We want the thickness of a film with (001) faces that brings the mean nearest-neighbour distance of Cs2Te (Pnma) to 3.646 Å, with a tolerance of 0.005 Å. To find it, we run calculations with PBEsol in Quantum ESPRESSO at several settings. The available settings are limited to 5.7, 11.4, 17.1 and 22.8 Å.

Run one is at 5.7 Å and yields 3.596 Å. We began at one end of the range and got a value below the target. The search can only continue in one direction now. Trying 17.1 Å gives 3.675 Å. With the target between the values at 5.7 Å and 17.1 Å, we choose 11.4 Å next. This gives 3.648 Å. That is close enough to the target of 3.646 Å, and we can stop.